**The strain along [001] under uniaxial stress at which Sb2Se3 (Pnma) reaches the wanted minimum direct gap**

We looked for the strain along [001] under uniaxial stress that brings the minimum direct gap of Sb2Se3 (Pnma) to 2.06 eV, with a tolerance of 0.01 eV, using B3PW91 in PySCF. We did not relax the structures in this step. They had already been relaxed with HSE06+D3. The runs were limited to -2, -1, 0, +1 and +2 %, so no other settings were available to us.

We started at 0 % and got 1.98 eV.

Since this is too low and we do not yet know which way the value changes, we also ran -1 %, which gives 1.94 eV.

Drawing a straight line through the last two results puts the target near +2.0 %, so we ran the closest available setting, +2 %, and got 2.06 eV.

We stopped here, since this result is within the tolerance. In total the search took three runs.

The table below lists all the runs described above, in the order in which they were made.

| strain (%) | minimum direct gap (eV) |
|---|---|
| 0 | 1.98 |
| -1 | 1.94 |
| 2 | 2.06 |